Crystals of 5 elements screened for minimum direct gap

Goal: find, among 15 crystals of 5 elements, a crystal whose minimum direct gap is within 0.1 eV of 3.0 eV. The minimum direct gap of each candidate is calculated separately with HSE06 in VASP. All calculations used structures relaxed beforehand with PBE. Already available is the mean atomic mass of every candidate, as shown below.

```
candidate      structure  mean atomic mass (u)
Ba2NaLiPd2H6       P-3m1                 43.62
CsK2ScV2O8         P-3m1                 34.71
Na2Pb6BiSbO12        R-3                 82.36
CsBe2BO3F2           R32                 27.53
BaTiSnPbO6      P4_2/mmc                 60.71
Al2Cu2SbPCl2          C2                 50.59
K2SnPbICl5          Pmmm                 70.83
BaSrZrTiO6          Pmmm                 46.00
CaTi2PbSO5          Amm2                 45.51
LiLaHfTiO6         F-43m                 46.82
BaSrHfSnO6          Pmmm                 61.81
BaNaTiBiO6         F-43m                 51.32
ZrHfTiGeO8           I-4                 43.18
Ga4Tl4TeSe6S        Amm2                108.12
NaLi2TiCuSe4       P-42m                 51.57
```

Earlier results for crystals of 5 elements show that those with a higher mean atomic mass mostly have a smaller minimum direct gap. This guides the choice of candidates. The first candidate is CsK2ScV2O8, with a minimum direct gap of 4.7 eV. Too high. Next is BaNaTiBiO6, whose mean atomic mass is higher at 51.32 u. Result: 2.0 eV. The last two results, on a straight line, place the target near a mean atomic mass of 45.17 u. We take CaTi2PbSO5, the closest of the rest at 45.51 u, and obtain 3.0 eV. With this result the crystal in question is found, after three runs.